The question is which of 10 crystals that contain lithium reaches a maximum zone-centre phonon frequency without LO shift of 318 cm⁻¹, to within 6 cm⁻¹. Each candidate is calculated separately with PBE, using GPAW.

Before choosing, we collect what is already known. Earlier calculations provide the mean nearest-neighbour distance for each candidate:

```
candidate              mean nearest-neighbour distance (Å)
LiGaSe2 (R3m)                                        2.411
Li2CuSn (Heusler)                                    2.737
Li2LaGa (Heusler)                                    2.993
Li3BrCl2 (P-6m2)                                     2.628
Li2InTl (F-43m)                                      3.027
K5LiSe3 (P-62m)                                      2.948
LiAg2Ge (Heusler)                                    2.786
LiScSn (half-Heusler)                                2.740
Li2AlAg (Heusler)                                    2.723
Li2BrCl (P4/mmm)                                     2.664
```

Among crystals that contain lithium, a larger mean nearest-neighbour distance mostly goes with a lower maximum zone-centre phonon frequency without LO shift, as earlier results show. We use this to choose among the candidates. Starting with LiScSn, we obtain 440 cm⁻¹. The result is above the target. The next choice is a crystal with a larger mean nearest-neighbour distance: Li2InTl, at 3.027 Å. It gives 246 cm⁻¹. Linear estimate from the last two results: mean nearest-neighbour distance about 2.920 Å. The nearest remaining candidate, K5LiSe3 at 2.948 Å, gives 378 cm⁻¹. Linear estimate: a mean nearest-neighbour distance of about 2.984 Å. Nearest candidate left: Li2LaGa, with 2.993 Å. Result: 318 cm⁻¹. This result is within the tolerance, so this is the crystal being sought.